## Setting the density of HfO2 (Pca2_1) by variation of strain along [100] under uniaxial stress

The question addressed was at what strain along [100] under uniaxial stress the density of HfO2 (Pca2_1) would be 10.600 g/cm³, with a tolerance of 0.010 g/cm³. It was answered by a series of PBEsol calculations in VASP. No settings other than -2, -1, 0, +1 and +2 % could be used for the runs.

The first run, at 0 %, gave 10.704 g/cm³. The current value was too high, and because stretching a crystal usually lowers its density, the search turned to the side this implied. At +2 % the result was 10.598 g/cm³. This value satisfied the tolerance set for the target, and the search finished after two runs in total.